Among 15 crystals of space group P2_1/m, we looked for a minimum direct gap of 4.882 eV, within 0.200 eV. The minimum direct gap was computed with HSE06@PBE in GPAW for one candidate at a time. The crystal structures had been relaxed beforehand with PBE. Below, the candidates are listed with their known mean atomic mass.

| candidate | mean atomic mass (u) |
|---|---|
| LaLuSe3 | 110 |
| Li4H3BrO3 | 14 |
| Li4H3IO3 | 19 |
| ZrHfSe4 | 98 |
| NaHO | 13 |
| GeSn2N4 | 52 |
| SnPb2S3 | 105 |
| In5S5Cl | 70 |
| Ga6Se7 | 75 |
| Mg3ZnO4 | 25 |
| Ge2SiN4 | 33 |
| Ag2CO3 | 46 |
| ZrHfS4 | 66 |
| Al2AsP | 40 |
| NaBiO2 | 66 |

We guided the choice by a trend seen in earlier results for crystals of space group P2_1/m. Those with a higher mean atomic mass mostly show a smaller minimum direct gap. The first calculation, for Li4H3BrO3, gives 6.151 eV. The value is too high. The next candidate, Ge2SiN4, has a higher mean atomic mass of 33 u and gives 4.208 eV. A linear estimate places the target near a mean atomic mass of 26 u. The closest remaining candidate is Mg3ZnO4, with 25 u, which gives 5.009 eV. This crystal meets the target of 4.882 eV, and the search ends.